The strain along [1-100] under uniaxial stress at which NiO (R-3m) reaches the target density

The aim is to find the strain along [1-100] under uniaxial stress at which NiO (R-3m) has a density of 6.747 g/cm³, to within 0.005 g/cm³. Each run uses rigid-ion Morse in LAMMPS. Calculations are available only at -3, -2, -1 and 0 %.

At −3 %, the starting point, the result is 6.844 g/cm³. It is established that stretching a crystal usually lowers its density. With the value so far too high, the search continues at −1 %. The result is 6.779 g/cm³. By a linear estimate from the two most recent runs, the target lies at about 0.0 %. At 0 %, the nearest available setting, the result is 6.746 g/cm³. The search ends here, after three runs. The result is within the tolerance.